To find which of 9 crystals of space group R-3m that contain arsenic reaches a formation energy of -0.3350 eV/atom within 0.0200 eV/atom, candidates are calculated in turn with SevenNet-l3i5 in SevenNet.

Previous calculations supply the volume per atom of all candidates, as shown in the table below.

| candidate | volume per atom (Å³) |
|---|---|
| Mg6Sb3As | 28.5 |
| Cd6Sb3As | 31.2 |
| NaTaAs2 | 21.4 |
| Ca3As2O8 | 13.1 |
| SrAg4As2 | 21.6 |
| Hg6Sb3As | 32.3 |
| SbAs3 | 25.2 |
| MgGeAs2 | 20.4 |
| Al2AsP | 17.3 |

The search is guided by a trend seen in earlier results for crystals of space group R-3m that contain arsenic, where a larger volume per atom mostly comes with a higher formation energy. Starting with Cd6Sb3As, we obtain 0.0270 eV/atom. The result lies above the target, so the next choice is Mg6Sb3As, with a smaller volume per atom of 28.5 Å³. This gives -0.3386 eV/atom. Its result matches the target of -0.3350 eV/atom within the tolerance, so the search stops after two runs with this crystal.